The aim was to find the biaxial strain in the (0001) plane at which the density of TaW2N3 (P-62c) reached 15.553 g/cm³, within 0.040 g/cm³. Calculations with PBE in GPAW were used to answer this. The workflow allowed runs at -1.2, 0, +1.2 and +2.4 % and at no other settings.

The search began at +1.2 %, which gave 15.287 g/cm³. Because stretching a crystal usually lowers its density, a result that was too low indicated which side to search next. The workflow ran 0 % and obtained 15.551 g/cm³. This was within the tolerance of the target, and the search ended after two runs.